Calculations with PBEsol (GPAW 26.7.0) were run on one candidate after the other to find which of 11 crystals of space group P4/nmm has a longitudinal speed of sound of 2.75 km/s, with a tolerance of 0.20 km/s. Each candidate's volume per atom has been obtained in earlier calculations. The values are summarised in the following table.

\begin{tabular}{lr}
\hline
candidate & volume per atom (Å³) \\
\hline
CsCdP & 28.6 \\
CsLiTe & 34.0 \\
HfSiTe & 20.9 \\
ZrAg & 19.3 \\
CsKS & 34.5 \\
RbKS & 32.4 \\
ZrSiS & 16.6 \\
HfNbC2 & 11.6 \\
NaMnAs & 19.0 \\
NaLiTe & 24.5 \\
CoAg & 13.7 \\
\hline
\end{tabular}

Earlier results for crystals of space group P4/nmm show that those with a larger volume per atom mostly have a lower longitudinal speed of sound. This trend guided the choice of candidates.

The search opens with HfSiTe, whose longitudinal speed of sound comes out at 3.67 km/s. Too high. A crystal with a larger volume per atom is chosen, NaLiTe (24.5 Å³), and gives 3.55 km/s. As the value is above the target, CsCdP is chosen next for its larger volume per atom of 28.6 Å³, and it gives 2.89 km/s. This matches 2.75 km/s within the tolerance, and the search ends with this crystal.